Selecting from crystals of space group Pmm2 by density

This entry identifies which of 10 crystals of space group Pmm2 has a density of 8.63 g/cm³, within 0.20 g/cm³. It calculates the density for one candidate at a time with PBE in the unnamed plane-wave code.

Below, the table shows the mean atomic mass of each candidate, available beforehand.

| candidate | mean atomic mass (u) |
|---|---|
| MgZn2S3 | 41.9 |
| SrTi2PbO6 | 48.7 |
| Sc3InN4 | 38.2 |
| Si2SnC | 46.7 |
| Ir2SiGe | 121.3 |
| TaWMo2P4 | 85.1 |
| In4SbAs2P | 95.2 |
| NbCo2Ni | 67.4 |
| Zn3Ag3Pb2 | 116.8 |
| AlGaAsN | 46.4 |

Earlier results for crystals of space group Pmm2 show that those with a higher mean atomic mass mostly have a higher density. This guides the choice of candidates. The first result, for Si2SnC, is 4.38 g/cm³. That is too low, so the next candidate has a higher mean atomic mass: TaWMo2P4, with a mean atomic mass of 85.1 u. It gives 9.48 g/cm³. The result exceeds the target. The search moves to a lower mean atomic mass and takes NbCo2Ni (67.4 u), which gives 8.92 g/cm³. A linear estimate from the last two results places the target near a mean atomic mass of 58.2 u. The closest candidate left is SrTi2PbO6, at 48.7 u, which yields 5.81 g/cm³. The search ends without a match. The results so far and the rule that guides the search place the wanted crystal at a mean atomic mass between 48.7 u and 67.4 u, but no untried candidate falls in that range. The closest result belongs to NbCo2Ni, at 8.92 g/cm³.